# Finding the biaxial strain in the (0001) plane that gives Zn6CdTe4Se3 (R3m) a set density

Task: find the biaxial strain in the (0001) plane at which the density of Zn6CdTe4Se3 (R3m) reaches 5.339 g/cm³ within 0.020 g/cm³, using PET-MAD-S 1.6 calculations in UPET. The available settings are 0, +1, +2 and +3 %, and no others.

At +2 %: 5.383 g/cm³.

The value is too high. Since stretching a crystal usually lowers its density, the next setting is +3 %, which gives 5.308 g/cm³.

Neither +2 % nor +3 %, adjacent settings whose results straddle 5.339 g/cm³, is within the tolerance. The nearer result is that of +3 %, 5.308 g/cm³, and interpolating between the two gives roughly +2.6 %.